The question addressed here is what biaxial strain in the (001) plane gives TaNbP2 (Pc) an in-plane stress of 4.322 GPa, within 0.800 GPa. It is answered by a sequence of PBEsol calculations in the unnamed plane-wave code. Calculations are available only at the following settings: -2, -1, +1 and +2 %.

The first run, at -2 %, gives -8.690 GPa. So far the result is too low. It is known that more stretching needs more tensile stress. The search therefore moves to -1 %, which yields -4.179 GPa.

The straight line defined by the last two runs meets the target at approximately +0.9 %. The next run is therefore made at +1 %, the nearest available setting, giving 3.793 GPa. With this result inside the tolerance, the search is complete after three runs.

For reference, all runs are summarised below in chronological order.

| strain (%) | in-plane stress (GPa) |
|---|---|
| -2 | -8.690 |
| -1 | -4.179 |
| 1 | 3.793 |